## How we picked a crystal by its maximum zone-centre phonon frequency without LO shift from crystals that contain aluminium

Among 12 crystals that contain aluminium, we looked for a crystal whose maximum zone-centre phonon frequency without LO shift came to 404.3 cm⁻¹, to within 10.0 cm⁻¹, running PET-OMat-S in UPET for one candidate at a time.

Here is the mean nearest-neighbour distance for each candidate, as known from earlier calculations.

<table>
<tr><th>candidate</th><th>structure</th><th>mean nearest-neighbour distance (Å)</th></tr>
<tr><td>Zn2AlAuTe4</td><td>I-42m</td><td>2.68</td></tr>
<tr><td>Al6Co2RhIr3</td><td>P-3m1</td><td>2.54</td></tr>
<tr><td>MnAl5Co2PtIr</td><td>Pm</td><td>2.51</td></tr>
<tr><td>YZn4Al8</td><td>I4/mmm</td><td>2.69</td></tr>
<tr><td>Al6InN7</td><td>R-3m</td><td>2.07</td></tr>
<tr><td>V4AlPd2Bi</td><td>Cm</td><td>2.54</td></tr>
<tr><td>AlB2Sb2P</td><td>I-4m2</td><td>2.25</td></tr>
<tr><td>MgZr4AlC2</td><td>P-6m2</td><td>2.52</td></tr>
<tr><td>Al2Ga3InP6</td><td>P-4m2</td><td>2.40</td></tr>
<tr><td>Na2Al2SiAs</td><td>P4mm</td><td>2.76</td></tr>
<tr><td>Al3Ga2Sb4P</td><td>R3m</td><td>2.59</td></tr>
<tr><td>CaEuAl8</td><td>Cmmm</td><td>2.75</td></tr>
</table>

Earlier work on crystals that contain aluminium had shown that a larger mean nearest-neighbour distance mostly meant a lower maximum zone-centre phonon frequency without LO shift, so we chose accordingly. The first candidate was Al6Co2RhIr3, and its maximum zone-centre phonon frequency without LO shift came out as 356.1 cm⁻¹. That was too low, so the next crystal had a smaller mean nearest-neighbour distance. It was MnAl5Co2PtIr, with 2.51 Å, and it gave 395.8 cm⁻¹. That result met the target, and we were done after two runs.